This section records a search among 10 crystals that contain arsenic for one with a Debye temperature of 279.5 K, within 5.0 K. Each candidate was calculated in turn with PBEsol in the unnamed code. I already had the mean atomic mass for each candidate, as given below.

\begin{tabular}{lr}
\hline
candidate & mean atomic mass (u) \\
\hline
Al4AsP3 (P-43m) & 34.47 \\
Al2GaAs2P (P3m1) & 50.75 \\
SrRhAs (P6\_3/mmc) & 88.48 \\
Al3SbAs2 (P3m1) & 58.76 \\
Al3InSb3As (Pm) & 79.50 \\
Al5Sb4As (I-4) & 69.69 \\
Zn3Al3SbAs2Se3 (Cm) & 65.47 \\
NaAsSe2 (R-3m) & 63.96 \\
MgBeGe2As4 (I-4) & 59.78 \\
Al2In3As5 (Imm2) & 77.30 \\
\hline
\end{tabular}

For crystals that contain arsenic, earlier results indicate that a higher mean atomic mass mostly goes with a smaller value of Debye temperature, and I chose the candidates with this in mind.

I started with Al3SbAs2, which gives 339.1 K. Since the result is too high, the next candidate has a higher mean atomic mass. I chose Al2In3As5 (77.30 u), which gives 281.7 K. I stopped at Al2In3As5, which gives 281.7 K and so meets the target.